We're looking among 9 films that contain oxygen for one with an ionisation energy of 5.58 eV, give or take 0.10 eV. Each candidate is calculated with HSE03 in VASP, one after the other. The structures weren't relaxed again. They had been relaxed with PBEsol before.

We can start from what earlier calculations tell us, namely the band gap of each candidate:

```
candidate         crystal structure    film  band gap (eV)
SnSiO4(100)                 P-42_1m   8.9 Å          3.443
Cu2O(111)                     Pn-3m   7.3 Å          1.689
LaCuSeO(100)                 P4/nmm   6.0 Å          1.716
Na2SO4(010)                    Fddd  12.2 Å          5.814
HfWO4(100)                     P2_1   9.8 Å          0.684
La2Si3N4O3(100)             P-42_1m   7.8 Å          2.514
ZrHfO4(110)                  I4_1/a   5.4 Å          4.069
Y2ScAlO6(11-20)               P-6m2   7.0 Å          4.334
AlGaCu2O4(10-10)              P-3m1  12.6 Å          2.104
```

The choice is guided by earlier results for films that contain oxygen, in which a larger band gap mostly came with a higher ionisation energy. We start with ZrHfO4(110), and its ionisation energy comes out at 6.01 eV. Since that's too high, we look for a smaller band gap. For SnSiO4(100) the band gap is 3.443 eV, and the result is 8.78 eV. Against what the rule of thumb suggests, SnSiO4(100) takes us further from the target, which shows the band gap isn't the whole story. Since that's too high, we look for a smaller band gap. For HfWO4(100) the band gap is 0.684 eV, and the result is 4.94 eV. Fitting a straight line through the last two results gives a band gap near 1.144 eV. We pick Cu2O(111), at 1.689 eV, the nearest one left, and get 5.55 eV. That is within the tolerance, so this crystal is the one we were looking for, found after four runs.